# Pressure as a means of setting the lattice parameter a of KCrF3 (cubic perovskite)

At which pressure does the lattice parameter a of KCrF3 (cubic perovskite) reach 4.01 Å, within 0.01 Å? This was determined by PBEsol calculations in GPAW. Results can be obtained at 0, 2, 4, 6 and 8 GPa, but not at intermediate or further settings.

The value obtained at 0 GPa, the starting point, is 4.12 Å. The result up to this point is too high. Given that pressure usually shortens the lattice parameters, the setting 2 GPa is taken next, and it gives 4.09 Å. According to a straight line through the last two values, the target should be met at roughly 7.3 GPa. The run at 8 GPa, the nearest setting available, gives 4.01 Å. The result is within the tolerance, so no further runs are needed. The search required three runs in total.